Tuning the band gap of Ge2N2O (Cmc2_1) by biaxial strain in the (001) plane

For Ge2N2O (Cmc2_1), we look for the biaxial strain in the (001) plane that brings the band gap to 2.83 eV, allowing a tolerance of 0.01 eV. Each run is a calculation with PBEsol in VASP 6.6.1. It is worth stating the constraint explicitly: the only settings available for runs are -0.5, 0, +0.5 and +1 %.

The first run, at 0 %, gives 2.80 eV.

The value is below the target. With a single point the direction is not yet known, so a second run follows at -0.5 %. It gives 2.83 eV.

That meets the tolerance, and we can stop after two runs.